**Finding the biaxial strain in the (001) plane at which Ni3Au3Sn2 (Pm) reaches a target density**

Target: a density of 13.257 g/cm³ ± 0.008 g/cm³ for Ni3Au3Sn2 (Pm). Runs with r2SCAN in VASP vary the biaxial strain in the (001) plane until the target is met. Runs are possible only at -0.8, 0, +0.8 and +1.6 %.

Starting at −0.8 %, the calculation returns 13.281 g/cm³. Because stretching a crystal usually lowers its density, a value that is too high calls for a step toward +0.8 %. That run yields 13.215 g/cm³. A linear estimate places the target at about −0.22 %. Since 0 % is the nearest available setting, the next run uses it and gives 13.241 g/cm³. No setting reaches 13.257 g/cm³ within the tolerance. −0.8 % and 0 % are neighbours, and their results bracket the target, but neither lies within the tolerance. The closest is 0 %, with 13.241 g/cm³. A straight line between the two results reaches 13.257 g/cm³ at about −0.32 %.